Using UPET 0.3.1 with PET-OMAD-S, we look for the share of Cl replaced by I at which the Debye temperature of KCl (rock salt) comes to 218.4 K, to within 8.0 K. At settings other than 0, 25, 50, 75 and 100 %, no runs can be done.

With 75 % as the starting point, the value is 143.1 K. Since the value is too low and a single run cannot tell the direction, 100 % is tried next, giving 123.5 K. The last step led away from the target. Reversing to 25 % gives 193.3 K. Right direction, but short of the target. Going on to 0 % gives 232.9 K. Closest to the target of 218.4 K is 0 %, at 232.9 K, but it still lies outside the tolerance, as does the other neighbouring setting. The two settings, 0 % and 25 %, bracket the target. A straight line between their results meets it at about 9 %.

Run log, in chronological order:

```
share replaced (%)	elastic Debye temperature (K)
75	143.1
100	123.5
25	193.3
0	232.9
```